Finding the biaxial strain in the (001) plane that gives ZnCdCu4Sn2S8 (C2) a chosen in-plane stress

PET-OMat-S calculations in UPET 0.3.1 are used to find the biaxial strain in the (001) plane at which the in-plane stress of ZnCdCu4Sn2S8 (C2) equals 1.07 GPa to within 0.20 GPa. Runs are available at -2, -1, +1 and +2 % and at no other settings.

At −1 %, the starting point, the calculation yields −1.16 GPa.

The value obtained so far is too low. Since more stretching needs more tensile stress, the next run uses +1 %, which gives 1.11 GPa. This is within the tolerance, so the search is complete.